Sought: a crystal among 16 films that contain tantalum with a density of states near the Fermi level of 1.111 states/eV per atom, to within 0.030 states/eV per atom. Calculations use PBEsol in the unnamed code, one candidate after another. Earlier calculations supply the mean nearest-neighbour distance for all candidates, which are listed here.

| candidate | crystal structure | film | mean nearest-neighbour distance (Å) |
|---|---|---|---|
| Ta2N(10-11) | P-31m | 6.7 Å | 2.07 |
| Ta2BP(11-20) | R-3m | 8.3 Å | 2.27 |
| Ti2Ta2NbSi2Ge2(001) | – | 13 Å, Ti at the surface | 2.60 |
| TaC(11-20) | – | 11 Å, C at the surface | 2.17 |
| Ta2C(10-10) | CdI2 type | 13.4 Å | 2.15 |
| TaNbSe8(100) | P422 | 11.8 Å | 2.58 |
| Ta5Re2W5Mo3(100) | – | 8 Å, Re at the surface | 2.60 |
| TaNbC(11-20) | P3m1 | 7.8 Å | 2.11 |
| ZrTa2C3(10-10) | P-3m1 | 5.5 Å | 2.04 |
| Ta8Pd(100) | I4/mmm | 9.6 Å | 2.75 |
| TaVO4(010) | Cmmm | 10.0 Å | 1.94 |
| HfTaNbC3(010) | Imm2 | 9.0 Å | 2.16 |
| Ti3Ta2Si10(001) | – | 11 Å, Ta at the surface | 2.54 |
| TaNbN(11-20) | P3m1 | 7.7 Å | 2.08 |
| ZrTaCu(100) | I4mm | 5.8 Å | 2.64 |
| TaSiC2(11-20) | – | 10 Å, Ta at the surface | 1.91 |

Earlier results for films that contain tantalum link mean nearest-neighbour distance and density of states near the Fermi level: where the mean nearest-neighbour distance is larger, the density of states near the Fermi level is mostly higher. This rule guides the search. Ta5Re2W5Mo3(100) comes first. Its density of states near the Fermi level is 1.000 states/eV per atom. That lies below the target. Choosing a larger mean nearest-neighbour distance leads to Ta8Pd(100), at 2.75 Å, which gives 1.093 states/eV per atom. This crystal meets the target within the tolerance, which ends the search.